## Picking one of the crystals of space group P3m1 that contain sulfur by its density of states near the Fermi level

Out of 11 crystals of space group P3m1 that contain sulfur, I wanted one whose density of states near the Fermi level came to 0.25 states/eV per atom within 0.02 states/eV per atom. I ran PBEsol calculations in FLEUR, one candidate after another. The geometries came from an earlier relaxation with PBE+D3(BJ).

Here is the mean atomic mass for each candidate, which was known beforehand.

| candidate | mean atomic mass (u) |
|---|---|
| TaSn2Se3S3 | 83.5 |
| ReWSeS3 | 90.9 |
| Re2SeS3 | 91.3 |
| TaSnSeS3 | 79.1 |
| Re2TeS3 | 99.4 |
| HfMoTeS3 | 83.0 |
| NbMoSe2S2 | 68.5 |
| VSnSeS3 | 57.5 |
| NbPt2Te4S2 | 117.5 |
| ReMoSe2S2 | 84.0 |
| Re2Se3S | 106.9 |

Earlier results for crystals of space group P3m1 that contain sulfur showed that those with a higher mean atomic mass mostly had a higher density of states near the Fermi level, so I used that to guide the choice.

The first candidate was NbMoSe2S2, and its density of states near the Fermi level came out as 0.47 states/eV per atom. Too high, so I moved to a lower mean atomic mass and tried VSnSeS3, whose mean atomic mass is 57.5 u. The result was 0.26 states/eV per atom. That was within the tolerance of the target, so this crystal was the one I was looking for.